# Tuning the share of Ti replaced by Ta to reach a chosen lattice parameter c for Ti10Ga6C (P-31m)

Task: find the share of Ti replaced by Ta that gave Ti10Ga6C (P-31m) a lattice parameter c of 5.3035 Å, to within 0.0010 Å. The calculations were done with HSE06 in the unnamed plane-wave code. Runs could be carried out only at 0, 3.33, 5 and 10 %, so the search was restricted to these settings.

A first run was made at 0 %. It gave 5.2976 Å.

With the first run at the end of the available range and its result too low, every remaining candidate lay on one side. We took 3.33 % next and obtained 5.3034 Å.

This was within the tolerance of the target, and the search ended after two runs.